The question here is at which pressure the mean nearest-neighbour distance of TaO2 (P4_2/mnm) reaches 1.9808 Å, within 0.0010 Å. I answered it with MACE-MPA-0 calculations in MACE. Results can be computed for 0, 3, 6 and 9 GPa, but not for any other setting.

At 0 GPa, the first run gives 1.9999 Å. So far the result is too high. Since pressure usually brings the atoms closer together, the next setting should be 6 GPa. The run with 6 GPa gives 1.9847 Å. The last step went the right way but not far enough. The next run is therefore at 9 GPa, further on. It gives 1.9782 Å. The target of 1.9808 Å cannot be met with the available settings. It lies between the results of the neighbours 6 GPa and 9 GPa. Both results are outside the tolerance. The nearest is 9 GPa, at 1.9782 Å. The target would be reached at about 7.8 GPa on a straight line between them.